We calculate the volume per atom of 11 crystals of three elements one by one with r2SCAN+D3(BJ)-ATM+SOC in the unnamed plane-wave code until one reaches 28.7 Å³ within 0.7 Å³.

The table below lists the known mean atomic mass of every candidate.

\begin{tabular}{lrr}
\hline
candidate & structure & mean atomic mass (u) \\
\hline
YCdGe & P6\_3/mmc & 91.3 \\
Bi2Se2S & R-3m & 121.6 \\
Zn5CdTe6 & P31m & 100.4 \\
GaTlS2 & P-6m2 & 84.6 \\
Hf4CN2 & I-4m2 & 107.7 \\
Pt3SnS8 & P-3m1 & 80.0 \\
TaNb2N3 & R32 & 68.1 \\
KLiO & I4/mmm & 20.7 \\
V2GaC & P6\_3/mmc & 45.9 \\
MgHgTe2 & R3m & 120.0 \\
MoSeS & P-3m1 & 69.0 \\
\hline
\end{tabular}

Earlier results for crystals of three elements show that those with a higher mean atomic mass mostly have a larger volume per atom. This guides the choice of candidates. The search starts at MoSeS, whose volume per atom is 19.4 Å³. To bring the result up, we take a crystal with a higher mean atomic mass, namely Hf4CN2 at 107.7 u. Its result is 13.4 Å³. With Hf4CN2, the search moves away from the target instead of toward it, so the mean atomic mass is not the only factor. Since the result is too low, the next candidate has a higher mean atomic mass. We choose Bi2Se2S (121.6 u) and obtain 28.0 Å³. This crystal meets the target of 28.7 Å³, and the search stops.